Which share of Zr replaced by Hf puts the formation energy of Zr3Ti4NbSi8 (Pmm2) where I want it

Using PBE in ABINIT 10.8.3, I vary the share of Zr replaced by Hf until the formation energy of Zr3Ti4NbSi8 (Pmm2) is -0.4940 eV/atom to within 0.0020 eV/atom. I can only run the calculations at 0, 33.3, 66.7 and 100 %.

Starting at 100 %, I get -0.4578 eV/atom. My starting point was already at the end of the range, and the result there was too high. That leaves only one direction to go, so the next run was 66.7 %, which gave -0.4697 eV/atom. Still short of the target after a step the right way. I tried 33.3 %, further on: -0.4808 eV/atom. Right direction, not far enough. Next is 0 %, further on, which gives -0.4935 eV/atom. Close enough to -0.4940 eV/atom. Search done.